# Pressure and the volume per atom of NbWMo2S8 (Pmm2)

We seek the pressure at which NbWMo2S8 (Pmm2) has a volume per atom of 15.8 Å³, within 0.1 Å³. The answer comes from GFN1-xTB calculations in tblite. Only the settings 0, 1.5, 3 and 6 GPa are available for runs.

The first run, at 0 GPa, gives 17.1 Å³. The current result is too high. Because pressure lowers the volume per atom, the search turned to 1.5 GPa, which gave 16.7 Å³. Drawing a straight line through the last two results gives about 4.9 GPa. The run at 6 GPa, the nearest setting, yields 15.7 Å³. The value falls within the tolerance. The search took three runs in all.